### Which of the crystals that contain zinc has the required maximum zone-centre phonon frequency without LO shift

Which of 11 crystals that contain zinc has a maximum zone-centre phonon frequency without LO shift of 301 cm⁻¹, within 20 cm⁻¹? To answer this, we calculate the maximum zone-centre phonon frequency without LO shift of one candidate after another with MACE-MPA-0 in MACE 0.3.16.

Each candidate's mean atomic mass is known already, and the table below lists it.

```
candidate     structure  mean atomic mass (u)
Zn2CdSnO4            Pm                    53
Zn2AlAgTe4        I-42m                    97
Zn3CuO4            P3m1                    40
ZnSnO3              R32                    46
Mg4ZnSe5           I4/m                    56
ZnAu2Sn2Pb          R3m                   151
Mg2ZnHgO4        P4/mmm                    47
MgZn2CuO4            Pm                    35
ZnCu5O6            Amm2                    40
TaZn2       cubic Laves                   104
ZnSi2GeO7            C2                    28
```

Earlier results for crystals that contain zinc show that those with a higher mean atomic mass mostly have a lower maximum zone-centre phonon frequency without LO shift. This guides the choice of the next candidate.

We begin with MgZn2CuO4, for which the calculation gives 508 cm⁻¹.

As the result is too high, we proceed to Zn2CdSnO4, whose mean atomic mass of 53 u is higher. The calculation gives 495 cm⁻¹.

This is too high, so a crystal with a higher mean atomic mass is taken next: Zn2AlAgTe4, with a mean atomic mass of 97 u. It gives 286 cm⁻¹.

This meets the requirement, and the search is complete after three runs.